For W2C (CdI2 type), the aim is to locate the biaxial strain in the (0001) plane at which the in-plane stress equals 6.807 GPa within 0.700 GPa. The runs below were done with PBEsol in GPAW 26.7.0. For this question the available runs cover -1.6, -0.8, +0.8 and +1.6 % only.

Starting at −1.6 %, the calculation gives −7.247 GPa.

The value so far is too low, and since more stretching needs more tensile stress, the next setting to try is −0.8 %, which gives −3.562 GPa.

By a linear estimate from the last two runs, the target should lie near +1.45 %. Using the closest available setting, +1.6 %, gives 6.931 GPa.

This meets the target of 6.807 GPa within the tolerance, and the search is complete.